## Finding the biaxial strain in the (100) plane that gave Fe2CoNi5 (Pmmm) a set density

Calculations with SevenNet-0 in SevenNet were used to find the biaxial strain in the (100) plane that brought the density of Fe2CoNi5 (Pmmm) to 8.736 g/cm³, within 0.009 g/cm³. We could run the calculations at -2.4, -1.6, -0.8 and 0 %, and at no other settings.

Run 1 was made at 0 % and gave 8.714 g/cm³. The value so far was too low. Since stretching a crystal usually lowers its density, the next run used -1.6 %, on the side this pointed to, and gave 8.800 g/cm³. Target bracketed by -1.6 % and 0 %. Next run at -0.8 %, in between: 8.757 g/cm³. Between the neighbouring settings -0.8 % and 0 % the result crossed the target, 8.736 g/cm³, but neither run landed within the tolerance. Best result: -0.8 %, giving 8.757 g/cm³. A straight-line estimate placed the target near -0.41 %.